Crystals that contain bismuth screened for a target effective hole mass

Target: effective hole mass of 0.993 mₑ, within 0.060 mₑ, among 10 crystals that contain bismuth. Method r2SCAN+D3(BJ), program VASP 6.6.1, one candidate per run. From earlier calculations, the band gap is available for every candidate. These values are tabulated below.

<table>
<tr><th>candidate</th><th>band gap (eV)</th></tr>
<tr><td>BiSbTe2Se (P2_1/m)</td><td>0.37</td></tr>
<tr><td>BiSbTe3 (P2/m)</td><td>0.47</td></tr>
<tr><td>BiClO (P4/nmm)</td><td>3.01</td></tr>
<tr><td>BiSbTe3 (R3m)</td><td>0.47</td></tr>
<tr><td>Bi3SbTeSe3S2 (Cm)</td><td>0.53</td></tr>
<tr><td>Bi2Sb2TeSe2S3 (Pm)</td><td>0.55</td></tr>
<tr><td>Bi4Te3S3 (R3m)</td><td>0.55</td></tr>
<tr><td>Li2Bi2SO3 (Imm2)</td><td>1.65</td></tr>
<tr><td>BiSbTe2Se (R3m)</td><td>0.35</td></tr>
<tr><td>Cd3Bi2S2Cl8 (C2/m)</td><td>3.05</td></tr>
</table>

The selection was guided by earlier results for crystals that contain bismuth, according to which those with a larger band gap mostly have a larger effective hole mass.

BiSbTe3 (R3m) is calculated first: 0.125 mₑ.

Too low. Next is Li2Bi2SO3, whose band gap is larger (1.65 eV). Result: 1.001 mₑ.

The crystal sought is therefore this one. No further candidates were examined.